# Band gap of MgZnSn2O6 (R3) as a function of pressure

The aim is to find the pressure at which the band gap of MgZnSn2O6 (R3) reaches 2.145 eV, within 0.009 eV. Calculations with PBEsol in Quantum ESPRESSO 7.5 are used to answer this. Because the runs were restricted to 0, 2, 4, 6 and 8 GPa, intermediate settings are not considered here.

The first run, at 0 GPa, gives 1.970 eV.

Because the opening run at the extreme end of the range already produced a value below the target, the search could move in one direction only. At 4 GPa the result was 2.073 eV.

According to a linear estimate from the last two runs, the target lies at about 6.8 GPa. A run at the nearest available setting, 6 GPa, gives 2.120 eV.

A straight line through the last two runs reaches the target at about 7.1 GPa. The nearest available setting is 8 GPa, which gives 2.165 eV.

The target 2.145 eV falls between the results for 6 GPa and 8 GPa, which are adjacent settings. Both miss the tolerance. Closest: 8 GPa, at 2.165 eV. A straight line between the two results crosses the target near 7.1 GPa.